Search over strain along [11-20] under uniaxial stress for a target band gap in HgCdTe2 (P3m1)

This section describes a search for the strain along [11-20] under uniaxial stress that brings the band gap of HgCdTe2 (P3m1) to 0.395 eV, within a tolerance of 0.004 eV. All runs used HSEsol in VASP. The crystal structures used here had been relaxed beforehand with r2SCAN. Only the settings -3, -2, -1 and 0 % are accessible in these calculations.

The first run, at 0 %, gives 0.418 eV. Because the first run was made at an extreme setting and its value came out too high, the search can move in one direction only. With -2 %, the result is 0.369 eV. A straight line through the last two runs reaches the target at about -0.9 %. The nearest available setting is -1 %, which gives 0.396 eV. With this, the target of 0.395 eV is met within the tolerance, and the search is finished after three runs.